The target is a Fermi velocity of 5.886 ×10⁵ m/s for MoC (WC type), within 0.009 ×10⁵ m/s. I varied the pressure and calculated each setting with PBEsol in ABINIT. The runs are limited to 0, 2.5, 5 and 10 GPa.

The first run, at 0 GPa, gives 5.716 ×10⁵ m/s. My first run sat at the very end of the available settings. Its value came out too low. So the search can only move in one direction. I ran 2.5 GPa next. The result is 5.760 ×10⁵ m/s.

The linear estimate from the last two runs is about 9.7 GPa. I used 10 GPa, the closest setting, and got 5.887 ×10⁵ m/s. This is close enough to 5.886 ×10⁵ m/s. The search ends after three runs.